For KHf2BiO6 (Pmm2), the strain along [010] under uniaxial stress giving a minimum direct gap of 3.94 eV within 0.01 eV is located with r2SCAN calculations in VASP. Only -3, -1.5, 0, +1.5 and +3 % are supported as settings for new runs.

Starting at +1.5 %, the result is 3.80 eV.

This is too low, and the direction is not yet known, so a second run is made at +3 %. It gives 3.74 eV.

A linear estimate from the last two runs puts the target near -2.0 %. At -1.5 %, the closest setting available, 3.94 eV is obtained.

This is within the tolerance, and the search ends.